This part of the work searches over strain along [100] under uniaxial stress for Cu5AgSn2 (Pm) until its uniaxial stress matches 0.4 GPa to within 0.1 GPa, using LDA calculations in VASP 6.6.1. Runs are only possible at -1.5, -0.75, +0.75 and +1.5 %.

Starting from −1.5 %, we get −0.9 GPa. So far the result is too low. Since more stretching needs more tensile stress, we moved to +0.75 % next, and that gave 0.4 GPa. That result falls inside the tolerance, which completes the search.